Here the goal is a shear modulus of 54.56 GPa, to within 3.00 GPa, among 11 crystals of space group I-4. I did the calculations one by one with SevenNet-0+D3(BJ) in SevenNet. Here is the mean nearest-neighbour distance for each candidate, taken from earlier calculations:

<table>
<tr><th>candidate</th><th>mean nearest-neighbour distance (Å)</th></tr>
<tr><td>ZrHfGe2O8</td><td>1.8475</td></tr>
<tr><td>BSbO4</td><td>1.5511</td></tr>
<tr><td>ZnAlGaSiAs4</td><td>2.4045</td></tr>
<tr><td>BaCaW2S8</td><td>2.3419</td></tr>
<tr><td>ZrHfSiGeO8</td><td>1.7933</td></tr>
<tr><td>YNbSi2O8</td><td>1.7420</td></tr>
<tr><td>Li2GePbTe4</td><td>2.7062</td></tr>
<tr><td>ZrHfTiGeO8</td><td>1.8763</td></tr>
<tr><td>MgCdGe2As4</td><td>2.4923</td></tr>
<tr><td>In2HgS4</td><td>2.4968</td></tr>
<tr><td>SiGeSn2O8</td><td>1.7950</td></tr>
</table>

For crystals of space group I-4, earlier results show that those with a larger mean nearest-neighbour distance mostly have a lower shear modulus, so I used that to guide the choice.

1. The first run, on In2HgS4, gives 12.69 GPa.
2. That is too low. The next candidate has a smaller mean nearest-neighbour distance. It is ZrHfTiGeO8, at 1.8763 Å, and it gives 54.60 GPa.

So this is the crystal I was looking for.